For GeSb2Se4 (I-4m2), we search for the pressure that brings the density to 5.80 g/cm³, within 0.01 g/cm³. Each run uses r2SCAN in VASP 6.6.1. Only the settings 0, 0.5, 1 and 1.5 GPa are available for a run, and the search stays within them.

We start at 0 GPa and obtain 5.75 g/cm³.

So far the value is too low. We know that pressure raises the density. This points to 0.5 GPa as the next setting, and it yields 5.80 g/cm³. The result falls within the tolerance, which completes the search.